The question is which biaxial strain in the (100) plane brings the density of ZnCdTeSe (Pmm2) to 5.53 g/cm³, with a tolerance of 0.01 g/cm³. It is answered with PBE calculations in GPAW. Only the following settings can be computed: -2.4, -1.6, -0.8 and 0 %.

A first run at 0 % yields 5.43 g/cm³. The next run uses -0.8 % and gives 5.48 g/cm³. It was chosen because the value so far is too low and stretching a crystal usually lowers its density.

The linear estimate from the last two runs is about -1.60 %. The closest setting that can be run is -1.6 %, and it gives 5.53 g/cm³. This is within the tolerance, and the search ends here.

The table lists the runs above in the sequence in which they were made.

| strain (%) | density (g/cm³) |
|---|---|
| 0 | 5.43 |
| -0.8 | 5.48 |
| -1.6 | 5.53 |